# Finding a crystal with a set effective electron mass among crystals that contain phosphorus

This search covers 11 crystals that contain phosphorus. The target is an effective electron mass of 0.804 mₑ, with a tolerance of 0.020 mₑ, and I calculate the candidates singly with PBEsol in SIESTA.

The table below gives the minimum direct gap of each candidate, as known from earlier calculations.

| candidate | minimum direct gap (eV) |
|---|---|
| Li3PS4 (Pmn2_1) | 2.7 |
| AlGa2As2P (I-4m2) | 1.4 |
| Al3As2P (P3m1) | 2.2 |
| Ga3InP4 (P-4m2) | 1.5 |
| GaIn4As2P3 (I-4m2) | 0.3 |
| AlGaTlP3 (Imm2) | 1.0 |
| Ga3InP4 (R3m) | 1.0 |
| BiPS4 (I-4) | 1.2 |
| Ga5InAs4P2 (R3) | 0.6 |
| Al2BAsP2 (P3m1) | 1.3 |
| NaAsPI (P4mm) | 1.2 |

I used a trend from earlier results for crystals that contain phosphorus. Those with a larger minimum direct gap mostly also have a larger effective electron mass.

The first candidate is Ga5InAs4P2, with an effective electron mass of 0.062 mₑ. The value is too low. So the next pick is Li3PS4, whose minimum direct gap is larger, at 2.7 eV. It gives 0.807 mₑ. I therefore ended the search here, since this is the crystal I set out to find.